Setting the biaxial strain in the plane normal to [001] to get the target minimum direct gap for KMgF3 (cubic perovskite)

My goal was a minimum direct gap of 7.44 eV for KMgF3 (cubic perovskite), within 0.01 eV, by adjusting the biaxial strain in the plane normal to [001]. I did the calculations in the unnamed plane-wave code at the PBE level. I can't choose the setting freely. The runs can be done at -3, -2.4, -1.8, -1.2, -0.6 and 0 % and at no other values.

Starting at 0 %, I got a value of 7.28 eV. The value from my first run was too low, and that run had used the last setting available in that direction. That left one side only, so I tried -1.8 % and got 7.45 eV. This meets the target of 7.44 eV within the tolerance, and I ended the search after two runs. From an interpolation between the runs, I'd put the point of exactly 7.44 eV at roughly -1.694 %.